Calculations with G0W0@PBEsol in VASP, one candidate at a time, look for a band gap of 2.04 eV within 0.10 eV among 11 crystals that contain nitrogen. Crystal structures relaxed with PBEsol before these calculations.

The candidates with their known mean atomic mass:

```
candidate	mean atomic mass (u)
ScInN2 (P4/mmm)	47
Y2InN3 (P-3m1)	56
ScAlInN3 (I4mm)	38
Sc2AlGaN4 (P3m1)	30
Sc3InN4 (Cmmm)	38
Al2BN3 (P3m1)	18
LiMgN (half-Heusler)	15
ScIn2N3 (P-3m1)	53
Al2GaN3 (I-4m2)	28
YAl2InN4 (C2/m)	39
ScAlIn2N4 (P3m1)	45
```

The search is guided by earlier results for crystals that contain nitrogen: where the mean atomic mass is higher, the band gap is mostly smaller.

For ScInN2, the first candidate, band gap is 1.10 eV. Below the target, so a lower mean atomic mass is tried next. ScAlInN3, at 38 u, gives 1.97 eV. This crystal is the one looked for, and the search ends here.